Question for this entry: at which share of Th replaced by Y does the Young's modulus of Th (fcc) come to 58 GPa (within 1 GPa)? I answer it with PET-MAD-S 1.6 runs in UPET 0.3.1. Runs are possible at 25, 50, 75 and 100 % and at no other setting.

I started at 75 % and got 47 GPa. Below target. One run is not enough to choose a direction, so next is 100 %, giving 45 GPa. Further from the target than before. On the other side, 50 % gives 55 GPa. The linear estimate from the last two runs is about 35 %. I used 25 %, the closest setting, and got 59 GPa. This is within tolerance, so the search ends after four runs.

Here are all the runs described above, in the order I made them.

```
share replaced (%)  Young's modulus (GPa)
75                                     47
100                                    45
50                                     55
25                                     59
```